### Looking for the pressure that gives VPt (Pmma) the wanted volume per atom

We want the volume per atom of VPt (Pmma) at 14.004 Å³, within 0.030 Å³, and need the pressure that gets us there. Method: r2SCAN, program: GPAW. The available settings are limited to 0, 2.5, 5 and 10 GPa, and the answer must be sought among these.

First run at 0 GPa: 14.153 Å³. The value so far is too high. Since pressure lowers the volume per atom, the next run uses 2.5 GPa, which gives 14.016 Å³. That matches 14.004 Å³ within the tolerance. Search finished.